For LiCoSeO (R3m), which pressure brings the band gap to 0.43 eV, give or take 0.01 eV? We find out by running PBEsol in VASP. In this set of calculations, runs are possible at 0, 1.5, 3, 4.5 and 6 GPa and nowhere in between.

At 4.5 GPa, the first result is 0.40 eV.

That is too low, and one run cannot tell us which way to go, so we try 6 GPa next. It gives 0.37 eV.

The last two runs, joined by a straight line, point to roughly 3.0 GPa. We take 3 GPa, the nearest option, which gives 0.43 eV.

This lands close enough to 0.43 eV, and we stop.